### Screening crystals that contain aluminium for a target effective hole mass

Here is how I searched 10 crystals that contain aluminium for an effective hole mass of 0.297 mₑ, within 0.060 mₑ. The runs used r2SCAN+D4 in VASP 6.6.1, one candidate at a time. The structures were relaxed first, with PBEsol. These calculations used them as they were.

These are the band gaps from earlier calculations, one per candidate.

| candidate | band gap (eV) |
|---|---|
| Al5GaN6 (P3m1) | 4.02 |
| Al2GaInSb4 (Pmm2) | 0.79 |
| AlInS3 (R32) | 2.21 |
| AlB2N3 (Imm2) | 3.58 |
| AlGaIn2O6 (R3) | 2.88 |
| Al2In3P5 (I-4m2) | 1.67 |
| Al2Ga2AsP3 (Pm) | 1.53 |
| Al4AsP3 (R3m) | 1.60 |
| AlGa2N3 (Imm2) | 2.95 |
| AlInO3 (R-3c) | 2.78 |

For crystals that contain aluminium, earlier results show a clear trend. A larger band gap usually means a larger effective hole mass. So I picked candidates with that in mind.

The first run was for Al2GaInSb4. It gave an effective hole mass of 0.133 mₑ. The value was too low, so the next candidate needed a larger band gap. Al4AsP3 has 1.60 eV. Its result was 0.420 mₑ. Drawing a straight line through the last two points gives a band gap of roughly 1.25 eV. Al2Ga2AsP3, at 1.53 eV, is the nearest one left. It gave 0.329 mₑ. That matches 0.297 mₑ within the tolerance. This is the one. It took three runs.